My target is a volume per atom of 30.979 Å³ for In2BiSbTe6 (R3m), with a tolerance of 0.040 Å³. I vary the biaxial strain in the (001) plane and calculate each setting with SevenNet-0+D3(BJ) in SevenNet. For this question I am limited to the settings -2, -1, 0, +1 and +2 %, and I cannot place runs between them.

My first calculation was at 0 %. The result is 31.224 Å³.

The value so far was too high. Since stretching a crystal usually gives it more volume, I moved to -1 %, on the side this points to, and obtained 31.001 Å³. With that, the target of 30.979 Å³ is met within the tolerance, after two runs in total.